### MgZnF4 (Cmmm): finding the biaxial strain in the (001) plane that gives the wanted strain normal to the plane

For MgZnF4 (Cmmm), which biaxial strain in the (001) plane gives a strain normal to the plane of −1.239 %? A result within 0.100 % counts. We find out with revPBE in SIESTA 5.4.2. Only a fixed set of settings can be run: -2, -1, +1 and +2 %.

We start at −1 %. The result is 0.879 %.

With the value too high, we look to what we know: a crystal that is stretched in a plane usually gets thinner across it. This points to +1 %, which gives −0.698 %.

From the last two runs, a linear estimate puts the target at about +1.7 %. We take +2 %, the closest available. It gives −1.245 %.

Good, that is within the tolerance. No more runs are needed.